**Which of the crystals that contain arsenic has the target band gap?**

Which of 13 crystals that contain arsenic has a band gap of 0.7 eV, within 0.1 eV? We calculate the band gap one candidate at a time with PBEsol in Quantum ESPRESSO 7.5. Before these calculations, all structures were relaxed with PBE. For every candidate, the mean atomic mass is known in advance. Here they are:

| candidate | structure | mean atomic mass (u) |
|---|---|---|
| Al4SbAs3 | R3m | 56.8 |
| Ga2AsP | P3m1 | 61.3 |
| CoAs | NiAs type | 66.9 |
| K2CuAs | Cmcm | 54.2 |
| Sb2AsPF | C2/m | 73.7 |
| SiAs2O5 | Cmc2_1 | 32.2 |
| CaMgAsBr | Pmm2 | 54.8 |
| AlIn5As6 | Immm | 87.6 |
| Au2SbAsO8 | C2 | 59.9 |
| AlInAsP | Pmm2 | 61.9 |
| Ga4SbAs5 | Cm | 77.5 |
| Al2GaAs3 | P3m1 | 58.1 |
| In4Sb3As | P-4m2 | 112.4 |

Among crystals that contain arsenic, a higher mean atomic mass has mostly gone with a smaller band gap in earlier results. We use that to guide the choice.

We start with K2CuAs, which gives a band gap of 1.0 eV. The value lies above the target, and Ga2AsP, whose mean atomic mass of 61.3 u is higher, is tried next. The result is 0.6 eV. That matches the target of 0.7 eV, and the search ends after two runs.